Screening crystals that contain fluorine for a target band gap

The task is to find, among 12 crystals that contain fluorine, a crystal with a band gap of 6.13 eV to within 0.30 eV. Each candidate is calculated in turn with LDA in VASP. Before these calculations, the structures had been relaxed with PBE. The following table collects the mean atomic mass, which is known in advance for all candidates.

| candidate | structure | mean atomic mass (u) |
|---|---|---|
| Ag2IF | R-3m | 90.4 |
| Ba2Ti2N3F3 | Cm | 46.9 |
| VNiF | R3m | 42.9 |
| CaF2 | Pnma | 26.0 |
| Ag2ClF | R-3m | 67.5 |
| Cs3RbF4 | Cmmm | 70.0 |
| Cs2SnF6 | P-3m1 | 55.4 |
| Na3LiF4 | Pm-3m | 19.0 |
| CsTlSnF6 | P3m1 | 63.3 |
| Tl2SnF6 | P-3m1 | 71.3 |
| RbAgGeF6 | P3m1 | 42.2 |
| LiF | rock salt | 13.0 |

The choice of candidates was guided by earlier results for crystals that contain fluorine, in which a higher mean atomic mass mostly came with a smaller band gap. The first calculation, for VNiF, yields 0.00 eV. With the result too low, the search moves to Na3LiF4, whose mean atomic mass of 19.0 u is lower, and obtains 6.11 eV. This is the crystal that was sought, and the search ends here.